The question here is which of 11 crystals of two elements has a volume per atom of 16.83 Å³, within 0.60 Å³. We calculate the volume per atom for one candidate at a time with PBE+TS in VASP 6.6.1. For each candidate the mean atomic mass is already available:

\begin{tabular}{lrr}
\hline
candidate & structure & mean atomic mass (u) \\
\hline
Mg3Sb2 & P-3m1 & 63.3 \\
ScAl3 & Cu3Au type & 31.5 \\
ZnS & wurtzite & 48.7 \\
GaAs & wurtzite & 72.3 \\
TaSe2 & CdI2 type & 113.0 \\
TiAl & CsCl type & 37.4 \\
YSb & rock salt & 105.3 \\
GaP & wurtzite & 50.3 \\
HgSe & zinc blende & 139.8 \\
FeO & rock salt & 35.9 \\
CdO & rock salt & 64.2 \\
\hline
\end{tabular}

For crystals of two elements, earlier results suggest that the mean atomic mass and the volume per atom tend to rise together: a higher mean atomic mass mostly means a larger volume per atom. That guides which candidate to try. Our first calculation is for FeO. The result is 9.72 Å³. The result is below the target, so we move to a higher mean atomic mass and try GaAs, at 72.3 u. It gives 23.41 Å³. From the last two results, a straight line suggests a mean atomic mass of about 54.8 u. Among the remaining crystals, GaP with 50.3 u is closest. It gives 20.63 Å³. The result is above the target, so we move to a lower mean atomic mass and try TiAl, at 37.4 u. It gives 14.95 Å³. A straight line through the last two results puts the target at a mean atomic mass of about 41.7 u. Of the candidates left, ZnS comes nearest (48.7 u), and it gives 20.01 Å³. The search ends here. From the numbers so far and the rule guiding the search, the crystal we want needs a mean atomic mass somewhere between 37.4 u and 48.7 u. None of the candidates still untested falls in that range, so we are stopping. The best we saw was TiAl, with 14.95 Å³.